Which of 13 crystals of space group P3m1 that contain oxygen has a density of 7.541 g/cm³ within 0.100 g/cm³? Density is calculated one candidate at a time with PBE in VASP. The candidates with their known mean atomic mass:

```
candidate     mean atomic mass (u)
LuInO3                       67.56
ZnSnO2                       54.02
ZrTaNbO6                     51.23
LaYSc2O6                     41.37
BaSr2Ti2SnO9                 44.73
Zn3Cd2SnO6                   52.97
MgZn4Cd3O8                   46.94
MgZn2GeO4                    36.46
YScAl2O6                     28.38
CaCu5O6                      37.82
WTeSO9                       40.62
Ge3SnO8                      38.72
BaLiLaHf3O9                  64.18
```

For crystals of space group P3m1 that contain oxygen, earlier results link a higher mean atomic mass mostly to a higher density. The choice of candidates follows this.

Candidate 1 is Zn3Cd2SnO6, with a density of 5.895 g/cm³.

Below the target, so a higher mean atomic mass is tried next. BaLiLaHf3O9, at 64.18 u, gives 7.476 g/cm³.

Match found after two runs: this crystal meets 7.541 g/cm³ within tolerance.